A crystal with the target defect formation energy among cadmium vacancies in crystals that contain sulfur

This entry records a search among 12 cadmium vacancies in crystals that contain sulfur for a defect formation energy of 3.32 eV, within 0.04 eV. I run PET-OMat-S in UPET for one candidate at a time.

Below is the maximum shift of a host atom of each candidate, taken from earlier calculations.

\begin{tabular}{lrrr}
\hline
candidate & crystal structure & defect & max. shift of a host atom (Å) \\
\hline
Zn2CdS3 & P3m1 & Cd vacancy, cell of 23 atoms & 0.145 \\
CdHgSeS & P3m1 & Cd vacancy, cell of 35 atoms & 0.248 \\
Zn3Cd4SeS6 & R3m & Cd vacancy (site 1 of 4), cell of 41 atoms & 0.166 \\
MgZnCd2S2O2 & Amm2 & Cd vacancy, cell of 31 atoms & 0.674 \\
MgZnCd2TeS3 & Pm & Cd vacancy (next to 3 S and 1 Te), cell of 31 atoms & 0.243 \\
Cd6Te2SeS3 & P3m1 & Cd vacancy (site 5 of 6), cell of 35 atoms & 0.280 \\
ZnCdSeS & P3m1 & Cd vacancy (next to 3 S and 1 Se), cell of 31 atoms & 0.209 \\
MgCdS2 & P3m1 & Cd vacancy, cell of 35 atoms & 0.115 \\
Cd3Se2S & Cm & Cd vacancy (site 5 of 6), cell of 23 atoms & 0.204 \\
ZnCd2S3 & Imm2 & Cd vacancy, cell of 29 atoms & 0.151 \\
Zn3Cd2SeS4 & R3m & Cd vacancy (site 2 of 2), cell of 29 atoms & 0.189 \\
In2CdS4 & spinel & Cd vacancy, cell of 27 atoms & 0.041 \\
\hline
\end{tabular}

For cadmium vacancies in crystals that contain sulfur, earlier results suggest that the defect formation energy is mostly lower when the maximum shift of a host atom is larger. I pick the next candidate with this in mind.

The first candidate is the Cd vacancy in ZnCd2S3, and its defect formation energy comes out as 3.92 eV. The result is too high. Next is the Cd vacancy in Cd6Te2SeS3, whose maximum shift of a host atom is larger at 0.280 Å, and it gives 2.77 eV. Going by a straight line through the last two results, the target lies near a maximum shift of a host atom of 0.218 Å. The closest remaining candidate is the Cd vacancy in ZnCdSeS, at 0.209 Å, which gives 3.07 eV. The value falls short, so the next candidate is the Cd vacancy in Zn3Cd4SeS6, with the smaller maximum shift of a host atom of 0.166 Å. I get 3.41 eV. The last two results define a straight line that reaches the target at a maximum shift of a host atom of about 0.177 Å. Of the candidates not yet calculated, the Cd vacancy in Zn3Cd2SeS4 (0.189 Å) is closest, and its result is 3.40 eV. Too high, so I move to a larger maximum shift of a host atom and pick the Cd vacancy in Cd3Se2S (0.204 Å). The result is 3.32 eV. I stopped here, since this crystal fits the target of 3.32 eV.